## A beginner's guide to choosing among crystals that contain bismuth by maximum zone-centre phonon frequency without LO shift

We want to find, among 10 crystals that contain bismuth, a crystal with a maximum zone-centre phonon frequency without LO shift of 108.49 cm⁻¹, allowing 20.00 cm⁻¹ either way. The maximum zone-centre phonon frequency without LO shift is calculated for one candidate after another with PET-OMat-S in UPET.

From earlier calculations, we already know the bulk modulus of each candidate. They are listed here.

| candidate | bulk modulus (GPa) |
|---|---|
| Cd2BiAsSe6 (P31m) | 25.2 |
| MnCrBiP (P3m1) | 62.9 |
| Sn5Bi (R-3m) | 33.6 |
| SrTiNi2Bi2 (R3m) | 60.6 |
| Rb2Bi3 (Fmmm) | 17.8 |
| Ba2VBiO6 (I4/m) | 124.8 |
| NbAlBi (Cc) | 85.8 |
| TiAl2BiO6 (R3) | 161.9 |
| PbBi (rock salt) | 44.5 |
| GaIn2Bi3 (I-4m2) | 32.5 |

Earlier results for crystals that contain bismuth show that those with a higher bulk modulus mostly have a higher maximum zone-centre phonon frequency without LO shift. We can use this to guide our choice. The first candidate is Ba2VBiO6, and its maximum zone-centre phonon frequency without LO shift comes out as 707.62 cm⁻¹. To bring the value down toward the target, we try Rb2Bi3, with a lower bulk modulus of 17.8 GPa. The result is 112.96 cm⁻¹. This lies within the tolerance, so the search ends with this crystal.